The aim is to find, among 13 films that contain strontium, a crystal with a surface energy of 0.61 J/m², to within 0.03 J/m². Each candidate is calculated in turn with PET-OMAD-S in UPET 0.3.1.

Known mean nearest-neighbour distances from earlier calculations, one per candidate:

\begin{tabular}{lrrr}
\hline
candidate & crystal structure & film & mean nearest-neighbour distance (Å) \\
\hline
SrZnCdAs2(11-20) & P3m1 & 8.6 Å & 2.6456 \\
SrSnO2(010) & P2\_1/m & 6.6 Å & 2.1275 \\
SrCl2(010) & Pnnm & 10.0 Å & 2.8186 \\
SrB2C2(100) & I4/mcm & 10.8 Å & 1.7382 \\
SrS(001) & rock salt & 9.0 Å & 2.9532 \\
SrCu2Sb2(100) & P4/nmm & 6.8 Å & 2.7154 \\
SrSi2(11-20) & CdI2 type & 7.9 Å & 2.6823 \\
SrCaTi2O6(100) & I-42m & 8.1 Å & 1.9789 \\
BaSrSi4(100) & I-4m2 & 4.5 Å & 2.6066 \\
SrN2(100) & I4/mmm & 13.5 Å & 1.6548 \\
Rb5Sr2Bi3(100) & I4/mmm & 11.7 Å & 3.5525 \\
SrPd2As2(100) & P4/nmm & 4.5 Å & 2.5748 \\
SrCaO4(100) & I422 & 12.1 Å & 1.8149 \\
\hline
\end{tabular}

Earlier results for films that contain strontium show that those with a larger mean nearest-neighbour distance mostly have a lower surface energy. I use this to guide the choice. Starting with SrSi2(11-20), I obtain 0.66 J/m². Too high. I pick SrCl2(010), with a larger mean nearest-neighbour distance of 2.8186 Å, and get 0.25 J/m². From a straight line through the two latest results, the target lies near a mean nearest-neighbour distance of 2.6989 Å. SrCu2Sb2(100), with 2.7154 Å, is closest and gives 0.61 J/m². It matches the target of 0.61 J/m², and I stop after three runs.